Among 16 crystals of space group P6_3/mmc, we want one whose minimum direct gap is 6.067 eV, within 0.200 eV. The minimum direct gap comes from r2SCAN calculations in VASP 6.6.1, one crystal at a time. For each candidate, the formation energy is known from earlier work. Here are the values.

```
candidate   formation energy (eV/atom)
BaPdS3                          -1.107
LiYO2                           -3.119
CaClF                           -3.443
MgWN2                           -1.108
GaCuS2                          -0.484
Ba3SrNb2O9                      -3.223
Hf2SN2                          -2.079
Zn4AlInO7                       -2.021
BaPtS3                          -1.188
LiInC                            0.589
CaH2                            -0.608
GaAgO2                          -1.451
Sc2GaN3                         -1.464
SiO2                            -3.038
BaH2                            -0.618
TiO2                            -3.224
```

We use a trend from earlier results. In crystals of space group P6_3/mmc, a higher formation energy usually comes with a smaller minimum direct gap. The search begins with CaH2, which gives 2.825 eV. This is too low. So we pick a crystal with a lower formation energy: SiO2, with -3.038 eV/atom. It gives 6.048 eV. This value is close enough to 6.067 eV. We have found our crystal.